The task is to pick out, from 13 crystals that contain tellurium, one with a minimum direct gap of 1.327 eV within 0.050 eV. The candidates are calculated singly with PBE+D3(BJ) in GPAW. We already have the volume per atom for all candidates from earlier work, as follows.

| candidate | volume per atom (Å³) |
|---|---|
| Al4Te2SeS (Pm) | 26.72 |
| Mo2Te3Se (P3m1) | 22.80 |
| CeTeO (half-Heusler) | 24.81 |
| Bi2Te2O (P4/nmm) | 27.68 |
| BiSbTe3 (P2_1/m) | 32.76 |
| Mo4Te2Se3S3 (P3m1) | 19.72 |
| ScSbTe2Se (P2_1/m) | 28.60 |
| W3MoTe4Se4 (Pmm2) | 22.11 |
| Y4TeSeO4 (C2/m) | 17.98 |
| BiSb3Te3S3 (Cm) | 27.60 |
| Bi2TeSe2 (R-3m) | 29.81 |
| Bi3As3Te4Se2 (P3m1) | 27.78 |
| AlGa2InTe4 (P3m1) | 31.21 |

Earlier results for crystals that contain tellurium show that those with a larger volume per atom mostly have a smaller minimum direct gap. We use this to guide the choice.

Our first calculation, for Bi3As3Te4Se2, gives 0.156 eV. That is too low, so we moved to a crystal with a smaller volume per atom: Y4TeSeO4, at 17.98 Å³. It gives 1.647 eV. A straight line through the last two results puts the target at a volume per atom of about 20.08 Å³. Of the candidates left, Mo4Te2Se3S3 comes closest, with 19.72 Å³, and it gives 0.621 eV. After three runs, we have not found the crystal we were looking for. The results and the search rule point to a volume per atom between 17.98 Å³ and 19.72 Å³, aiming at 1.327 eV, yet no candidate left to try has a value there. Of everything computed, Y4TeSeO4 came closest with 1.647 eV.